We looked for the share of Nb replaced by Ti that brings the lattice parameter c of ZrNbN2 (P4/mmm) to 4.4740 Å, with a tolerance of 0.0040 Å, using r2SCAN in the unnamed code. The calculations could be done at 0, 33.3, 66.7 and 100 % only.

At 66.7 %, the result is 4.4518 Å.
This is too low, and one run cannot tell us which way to go, so we tried 0 % next. It gives 4.5008 Å.
From a straight line through the last two runs we expect the target at about 36 %. The nearest setting is 33.3 %, giving 4.4751 Å.
That is within the tolerance, so the search stops here.